### Locating a target band gap for LaClO (P4/nmm) by scanning the pressure

The target is a band gap of 3.799 eV (within 0.009 eV) for LaClO (P4/nmm). Calculations with PBEsol in FLEUR MaX-R8.1 locate the required pressure. Runs are available at 0, 1.5, 3 and 4.5 GPa and at no intermediate values.

The first run, at 0 GPa, gives 3.923 eV.

An initial calculation at the limit of the range gave a value above the target. Only settings in one direction are therefore left, and 3 GPa follows with 3.803 eV.

This lies within the tolerance of the target, so the search ends after two runs.